The task is to find the share of Ga replaced by Al at which Ga2O3 (C2/m) has a lattice parameter b of 2.9432 Å, give or take 0.0080 Å. We use PBEsol in VASP 6.6.1 and try one setting after another. Only 0, 25, 50, 75 and 100 % are available as settings for the runs, and any answer must be chosen from among them.

To get started, we calculate at 25 % and obtain 3.0064 Å.

So far the result is too high. With only one point we do not know which way the setting should move, so a second run at 50 % follows, giving 2.9999 Å.

The value moved toward the target without reaching it, so we take a further step to 75 %. The result is 2.9603 Å.

We moved the right way, but the target has not been reached yet. The next run, further on at 100 %, gives 2.9209 Å.

No setting hits the target 2.9432 Å within the tolerance. It lies between the results for 75 % and 100 %, two neighbouring settings, and 75 % is the nearer of them, with 2.9603 Å. A straight line between those two results would meet the target at about 86 %.